### Searching crystals that contain indium for a target minimum direct gap

Search among 8 crystals that contain indium for one with a minimum direct gap of 0.32 eV, with a tolerance of 0.04 eV. The minimum direct gap of each candidate is calculated in turn, with rSCAN in GPAW. For the structures, a prior PBEsol relaxation was used. Candidates and their known mean atomic mass:

| candidate | mean atomic mass (u) |
|---|---|
| InAgSe2 (I-42d) | 95.16 |
| AlInSbP (P3m1) | 73.63 |
| In3As2P (Imm2) | 87.55 |
| ScAl2InO6 (R3) | 30.97 |
| GaIn3P4 (P-43m) | 67.26 |
| AlInSbP (Pmm2) | 73.63 |
| In2S3 (R-3c) | 65.16 |
| In2AsP (R3m) | 83.88 |

Guiding the choice: in earlier results for crystals that contain indium, those with a higher mean atomic mass mostly had a smaller minimum direct gap.

A first calculation on AlInSbP (Pmm2) returns 0.63 eV.

With the value too high, In3As2P comes next for its higher mean atomic mass of 87.55 u, and it gives 0.38 eV.

A linear estimate from the last two results places the target near a mean atomic mass of 90.89 u. The closest remaining candidate is InAgSe2 (95.16 u), which gives 0.30 eV.

Close enough to 0.32 eV. This crystal is the one, found after three runs.